This search looks for the biaxial strain in the (100) plane that gives Ga2SbAs (P-4m2) a volume per atom of 25.9 Å³, with a tolerance of 0.1 Å³. All runs use PBEsol in VASP. Runs are available only at -1.6, -0.8, 0, +0.8 and +1.6 %.

At −0.8 %, the first result is 25.3 Å³. It is known that stretching a crystal usually gives it more volume. The value so far being too low, 0 % was chosen next and gave 25.6 Å³. A linear estimate points to roughly +0.80 %, so the next run is at the nearest setting, +0.8 %. It gives 25.9 Å³. This lies within the tolerance of the target, so the search ends.